**On the biaxial strain in the (100) plane needed for a given strain normal to the plane in Al3InP4 (Amm2)**

For Al3InP4 (Amm2), the aim is a strain normal to the plane of -1.284 %, within 0.100 %, and the biaxial strain in the (100) plane needed for it is sought through calculations with WC in SIESTA 5.4.2. Runs could be performed at -2, -1, +1 and +2 % and at no other settings.

The first run, at -1 %, gives 0.691 %. Here the value was too high, and a crystal that is stretched in a plane usually gets thinner across it. The next setting chosen on that basis was +1 %, giving -0.641 %. On a straight line through the two latest results, the target falls at about +2.0 %, and the run at +2 %, the nearest available setting, gives -1.222 %. Since this is within the tolerance of the target value, the search was complete after three runs.

In the table that follows, the runs discussed above are given in chronological order.

\begin{tabular}{lr}
\hline
strain (\%) & normal strain (\%) \\
\hline
-1 & 0.691 \\
1 & -0.641 \\
2 & -1.222 \\
\hline
\end{tabular}